**Biaxial strain in the (11-20) plane and the phonon-limited hole mobility at 300 K of CdS (wurtzite)**

At which biaxial strain in the (11-20) plane does the phonon-limited hole mobility at 300 K of CdS (wurtzite) come to 30.90 cm²/(V s), within 0.50 cm²/(V s)? I used r2SCAN calculations in VASP to find out. Mobilities combine HSE06 bands (VASP) with GGA electron–phonon couplings (Quantum ESPRESSO). The answer has to come from runs at 0, +0.5, +1 and +1.5 %, as I cannot run at any other setting.

At +0.5 %, the first run gives 26.64 cm²/(V s). Too low, but from one run alone I could not tell which way to move. A second run at 0 % gives 23.88 cm²/(V s).

Taking the last two runs and joining them by a straight line gives about +1.27 % for the target. Running +1.5 %, the closest available, gives 33.10 cm²/(V s). A straight line through the last two runs reaches the target at about +1.14 %. The nearest setting available is +1 %, which gives 30.67 cm²/(V s). The result meets the target of 30.90 cm²/(V s) within the tolerance, so the search ends after four runs.